### Finding the biaxial strain in the (001) plane at which WMoS4 (Pm) reaches a target minimum direct gap

The task is to bring the minimum direct gap of WMoS4 (Pm) to 1.533 eV, within 0.004 eV, by changing the biaxial strain in the (001) plane. Each run is an LDA calculation in PySCF. The structures used here come from an earlier relaxation with PBE+D3(BJ). The choice is limited to -1, -0.5, 0, +0.5 and +1 %. A run at a setting in between is not possible.

We start at 0 %. The result is 1.589 eV.

This is too high. One run does not show which way to go, so we try +1 %. It gives 1.615 eV.

We moved the wrong way. At −1 %, on the other side, we get 1.532 eV.

That is close enough. −1 % gives 1.532 eV, which matches the target of 1.533 eV.

By interpolation, the setting for exactly 1.533 eV is about −0.982 %.